At what biaxial strain in the (0001) plane does the volume per atom of Ga4TeSeS2 (P3m1) reach 23.32 Å³, to within 0.08 Å³? Calculations with PBE+D3(BJ) in GPAW 26.7.0 answer the question. Any answer has to come from a short list, since runs are available at -3.6, -2.4, -1.2 and 0 % and nowhere in between.

The opening run is made at 0 % and returns 24.29 Å³. So far the value is too high. Since stretching a crystal usually gives it more volume, the next setting to try is -1.2 %, which gives 23.90 Å³.

That moved in the right direction but fell short, so we go further, to -2.4 %, and get 23.50 Å³. We are heading the right way but have not gone far enough, so -3.6 % comes next. It gives 23.09 Å³. The target of 23.32 Å³ falls in the gap between two neighbouring settings, -3.6 % and -2.4 %, and neither result is within the tolerance. The search therefore stops with -2.4 % as the closest, at 23.50 Å³. Drawing a straight line between the two results suggests the target would be met at about -2.9 %.